Using SCAN in GPAW 26.7.0, we searched for the pressure at which the lattice parameter a of PbS (rock salt) equalled 5.840 Å within 0.010 Å. Runs could be carried out only at 0, 2, 4 and 8 GPa, so the search was restricted to these settings.

The search started with a run at 8 GPa, which gave 5.739 Å. Given a value that was too low, and given that pressure usually shortens the lattice parameters, the search moved to 2 GPa. The calculation returned 5.889 Å. Drawing a straight line through the last two results, we estimated the target at about 4.0 GPa. We ran at 4 GPa, the nearest available setting, and obtained 5.833 Å. This was within the tolerance of the target, and the search ended after three runs.